## Setting the lattice parameter a of Ta (bcc) by varying the pressure

We determine the pressure at which Ta (bcc) has a lattice parameter a of 3.286 Å. The tolerance is 0.002 Å. Calculations use r2SCAN as implemented in the unnamed code. Calculations are available only at 0, 1.5, 3 and 4.5 GPa.

We begin with 0 GPa, which gives 3.305 Å. The current result is too high. It is known that pressure usually shortens the lattice parameters. This points to 3 GPa, which yields 3.289 Å. The last step approached the target without reaching it. We push on to 4.5 GPa and obtain 3.281 Å. The closest result, 3.289 Å, comes from 3 GPa. It still lies outside the tolerance. The target of 3.286 Å lies between the results of the neighbouring settings 3 GPa and 4.5 GPa. A linear interpolation between them gives about 3.6 GPa. No setting therefore satisfies the target.